Exercise: find the pressure for which the lattice parameter a of VC (rock salt) equals 4.0812 Å to within 0.0020 Å. We use PBEsol, as implemented in GPAW 26.7.0. The allowed settings are 0, 3, 6 and 12 GPa, and no others.

We begin at 0 GPa. The result is 4.1292 Å. The value so far is too high. We know that pressure usually shortens the lattice parameters. This tells us which side to search. The next setting is 6 GPa, and it gives 4.1047 Å. A straight line through the last two runs reaches the target at about 11.8 GPa. The nearest available setting is 12 GPa. It gives 4.0819 Å. The tolerance is met. The search took three runs.

The next table summarizes the runs described so far. They are listed in the order in which they were carried out.

| pressure (GPa) | a (Å) |
|---|---|
| 0 | 4.1292 |
| 6 | 4.1047 |
| 12 | 4.0819 |